Question: at which biaxial strain in the (111) plane does the density of Cu2O (Pn-3m) reach 5.971 g/cm³, within 0.006 g/cm³? Calculations with rigid-ion Morse in LAMMPS are used to find out. Calculations are limited to 0, +1, +2 and +3 %.

At 0 % the result is 6.102 g/cm³. So far the value is too high. Known from physics: stretching a crystal usually lowers its density. Next run uses +1 % and gives 6.066 g/cm³. A straight line through the last two runs reaches the target at about +3.6 %. The nearest available setting is +3 %, which gives 5.973 g/cm³. Close enough to 5.971 g/cm³. Stopped after three runs.